Screening crystals that contain aluminium for a target basal-plane phonon-limited resistivity at 300 K

Among 13 crystals that contain aluminium, one with a basal-plane phonon-limited resistivity at 300 K of 32.8 μΩ cm (within 1.0 μΩ cm) is sought. Candidates are calculated one after the other with r2SCAN in the unnamed plane-wave code.

From earlier calculations, Fermi velocity is available for every candidate and is given in the table below.

```
candidate  structure  mean Fermi velocity (×10⁵ m/s)
TiAlW2        P4/mmm                           4.398
TiTaAl2       P4/mmm                           4.453
NbAlRu2       P4/mmm                           4.785
SrAlSi         P-6m2                           6.009
Ta2AlC           R3m                           6.111
AlWC2          P-6m2                           8.270
AlRu         WC type                           7.095
AlCu2Ag         P4mm                          11.360
Al2CuIr       P4/mmm                           7.402
TiAl           P-3m1                           3.982
Ti2AlC           R3m                           4.357
V2AlC            R3m                           3.322
TiNbAlW         P4mm                           2.757
```

Previous results on crystals that contain aluminium were used as a guide. For these, a higher Fermi velocity has mostly been accompanied by a lower basal-plane phonon-limited resistivity at 300 K. The first candidate is AlWC2, for which a basal-plane phonon-limited resistivity at 300 K of 8.4 μΩ cm is obtained. To bring the result up, TiAlW2 was tried, having a lower Fermi velocity of 4.398 ×10⁵ m/s. It gives 33.3 μΩ cm. This is therefore the crystal that was being looked for, with the target of 32.8 μΩ cm met within tolerance.